We have 11 sheets that contain selenium and want one whose minimum direct gap is 1.894 eV, give or take 0.050 eV. The minimum direct gap is calculated with PBEsol+D3(BJ) in GPAW, one candidate at a time. Here is the mean nearest-neighbour distance of every candidate, as found in earlier calculations.

```json
[
  {"candidate": "In2TeSe", "form": "single layer", "mean nearest-neighbour distance (Å)": 2.709},
  {"candidate": "HgSnSe2", "form": "single layer", "mean nearest-neighbour distance (Å)": 2.657},
  {"candidate": "Ga2SeS", "form": "2 layers", "mean nearest-neighbour distance (Å)": 2.394},
  {"candidate": "SnPbSe2", "form": "single layer", "mean nearest-neighbour distance (Å)": 2.736},
  {"candidate": "BiSbTe2Se", "form": "single layer", "mean nearest-neighbour distance (Å)": 2.936},
  {"candidate": "SbAsTe2Se", "form": "single layer", "mean nearest-neighbour distance (Å)": 2.811},
  {"candidate": "Ga2TeSe", "form": "3 layers", "mean nearest-neighbour distance (Å)": 2.488},
  {"candidate": "GaSe", "form": "parallel, Se over Se", "mean nearest-neighbour distance (Å)": 2.441},
  {"candidate": "Al2TeSe", "form": "single layer", "mean nearest-neighbour distance (Å)": 2.535},
  {"candidate": "Al2SeS", "form": "2 layers", "mean nearest-neighbour distance (Å)": 2.370},
  {"candidate": "In2SeS", "form": "turned 180°, S over In", "mean nearest-neighbour distance (Å)": 2.561}
]
```

In earlier results for sheets that contain selenium, those with a larger mean nearest-neighbour distance have tended to show a smaller minimum direct gap, and we use that to choose the next candidate.

The first candidate is Ga2SeS, and it gives 1.980 eV.

Too high. Going to a larger mean nearest-neighbour distance, we tried GaSe (2.441 Å) and got 1.925 eV.

This is the one we were looking for, found after two runs.